**In-plane stress of Cd8Te6SeS (Pmm2) as a function of biaxial strain in the (100) plane: locating a target value**

The aim is to find the biaxial strain in the (100) plane at which the in-plane stress of Cd8Te6SeS (Pmm2) reaches 0.463 GPa, to within 0.080 GPa. This is answered with Stillinger-Weber calculations in LAMMPS 22 Jul 2025. Calculations can be run only at the following settings: -1, -0.5, +0.5 and +1 %.

Run one is made at +1 % and gives 0.815 GPa. It is known that more stretching needs more tensile stress. With the present value too high, the search therefore moves to −0.5 %, which returns −0.418 GPa. The last two points, joined by a straight line, meet the target at around +0.57 %. Taking the nearest available setting, +0.5 %, the result is 0.412 GPa. The target is reached to within tolerance, and the search ends.